## Determination of the biaxial strain in the (010) plane at which SnS (Pnma) attains a specified minimum direct gap

The biaxial strain in the (010) plane at which the minimum direct gap of SnS (Pnma) reaches 1.930 eV, within 0.020 eV, is sought. It is determined by calculations with HSE06 in VASP. The geometries used here had been relaxed with r2SCAN. The available settings are restricted to -2.4, -1.2, 0, +1.2 and +2.4 %.

The search is begun at 0 %, where 1.691 eV is found. As the result is too low and a single run does not indicate the direction, a second calculation is performed at +2.4 %, yielding 1.933 eV. Agreement with the target within the tolerance is reached, and the search is closed, two runs having been made.